# Screening crystals that contain magnesium for a target minimum direct gap

Question: which of 10 crystals that contain magnesium has a minimum direct gap of 8.8 eV, within 0.2 eV? The minimum direct gap is calculated with GLLB-SC in GPAW 26.7.0, one candidate at a time. Before these calculations, the crystal structures had been relaxed with PBE. Known mean atomic mass of the candidates:

| candidate | mean atomic mass (u) |
|---|---|
| Mg6ZnSnSe8 (C2/m) | 60.11 |
| MgZnO2 (Pmn2_1) | 30.42 |
| Mg2HgS3 (P6_3mc) | 57.56 |
| MgZn5O6 (P31m) | 37.27 |
| Mg3ZnO4 (P4/mmm) | 25.29 |
| MgZnSeS (Pmm2) | 50.18 |
| Mg3Te2Se (P3m1) | 67.85 |
| MgO (rock salt) | 20.15 |
| MgZnO2 (Cm) | 30.42 |
| MgCO3 (R-3c) | 16.86 |

Earlier results for crystals that contain magnesium show that a higher mean atomic mass mostly goes with a smaller minimum direct gap, which guides the choice.

1. Starting with MgO, the calculated minimum direct gap is 7.9 eV.
2. To go up, the next choice is MgCO3, whose mean atomic mass of 16.86 u is lower. It gives 8.9 eV.

This crystal is the one the search was looking for.